Selection among crystals that contain titanium by density

The aim is to identify, among 14 crystals that contain titanium, a crystal whose density is 9.168 g/cm³ within 0.200 g/cm³. Candidates are calculated sequentially with PET-OMat-S, using UPET.

The mean atomic mass of each candidate is already known and is listed below.

| candidate | mean atomic mass (u) |
|---|---|
| Zr2HfTiN4 (P2/m) | 58.10 |
| Sr2ZrTiO6 (Fm-3m) | 41.03 |
| Ti2SnPbO6 (Fm-3m) | 51.76 |
| Ti5NiPd2Si8 (Pm) | 45.97 |
| TiVMnNi (P4mm) | 53.11 |
| TiMoSi4 (Amm2) | 42.69 |
| TiVSi3Ge (C222) | 42.62 |
| TiTaCoRu (P4mm) | 97.20 |
| HfTiTa2Si4 (Pmmm) | 87.57 |
| HfTiC2 (P4/mmm) | 62.59 |
| Ti2Ni2Si3Ge (Pm) | 46.25 |
| Ti6FeTeS (P-6) | 55.86 |
| TiHg (P4/nmm) | 124.23 |
| ZrTi2NiSi4 (Pmm2) | 44.75 |

Among crystals that contain titanium, a higher mean atomic mass has in earlier results mostly gone with a higher density, and the choice is made accordingly.

Starting with TiHg, the calculated density is 10.784 g/cm³. This is above the target, so a crystal with a lower mean atomic mass is taken next: TiTaCoRu, with a mean atomic mass of 97.20 u. It gives 11.015 g/cm³. The value for TiTaCoRu runs counter to the rule of thumb and moves away from the target. Factors other than the mean atomic mass evidently contribute, and further candidates are examined. As the result lies above the target, HfTiTa2Si4 is chosen next for its lower mean atomic mass of 87.57 u. It yields 9.075 g/cm³. This lies within the tolerance, which identifies this crystal as the one sought.